## Finding the strain along [010] under uniaxial stress that gives Ga3AlN4 (Amm2) a chosen mean nearest-neighbour distance

For Ga3AlN4 (Amm2), the strain along [010] under uniaxial stress is sought at which the mean nearest-neighbour distance comes to 1.918 Å (within 0.001 Å). The runs use r2SCAN in VASP. Only the settings -1, 0, +1 and +2 % are available for runs.

The first run, at -1 %, gives 1.914 Å. 0 % is chosen next, because the value is too low and stretching a crystal usually moves its atoms apart. It gives 1.918 Å. The target 1.918 Å is met within the tolerance, and the search ends.